Search for the biaxial strain in its plane at which Zr2Se3S (single layer) reaches a given film height

For Zr2Se3S (single layer), the biaxial strain in its plane is varied until the film height comes to 3.080 Å within 0.010 Å. Runs use CP2K with LDA. The available settings are -3, -1.5, 0, +1.5 and +3 %. Runs at other settings are not possible.

A first run at 0 % yields 3.179 Å. To find the direction from a result that is too high, a second run is made at +3 %, giving 3.079 Å. The tolerance is met, which completes the search after two runs. By interpolation, the setting for exactly 3.080 Å is about +2.97 %.